A crystal is sought among 9 crystals of space group R-3c that contain oxygen whose density of states near the Fermi level lies within 0.010 states/eV per atom of 0.460 states/eV per atom. The candidates are calculated in turn with PBEsol, run in SIESTA. Structural relaxation preceded the calculations and was done with r2SCAN. The search is guided by the mean atomic mass, which is known for all candidates:

```
candidate	mean atomic mass (u)
NiBiO3	63.13
LaNiO3	49.12
V2O3	29.98
Mo2O3	47.98
Zr3O	72.42
VBO3	21.95
ScNiO3	30.33
TiBO3	21.33
Ti2O3	28.75
```

For crystals of space group R-3c that contain oxygen, earlier results suggest that a higher mean atomic mass usually comes with a lower density of states near the Fermi level, so the choice follows that trend.

First, LaNiO3 is calculated, with a density of states near the Fermi level of 0.440 states/eV per atom. The value is too low. Moving to a lower mean atomic mass, we calculate Mo2O3, whose mean atomic mass is 47.98 u, and obtain 0.157 states/eV per atom. Against the rule of thumb, Mo2O3 lies further from the target than the previous candidate. Factors other than the mean atomic mass also play a part. The search continues. Since the value falls short of the target, we turn to a crystal with a lower mean atomic mass, VBO3 (21.95 u). Its result is 0.461 states/eV per atom. This matches the target of 0.460 states/eV per atom within the tolerance. The crystal sought has been found.